Question: at which biaxial strain in the (100) plane does the in-plane stress of TaWN2 (Pmm2) reach 10.2 GPa, within 2.0 GPa? We answer this with rev-vdW-DF2 calculations in CP2K. Runs can be done at -3, -1.5, +1.5 and +3 % and nowhere else. Any answer has to come from one of these settings.

The search begins at −3 %, with a result of −26.0 GPa.
The search stands at a value that is too low. It is known that more stretching needs more tensile stress. Following that, the next setting is −1.5 %. It gives −12.2 GPa.
The last two runs suggest, by a straight line, a setting of about +0.9 %. The closest we can use is +1.5 %. It gives 10.4 GPa.
That is close enough to 10.2 GPa. We stop after three runs.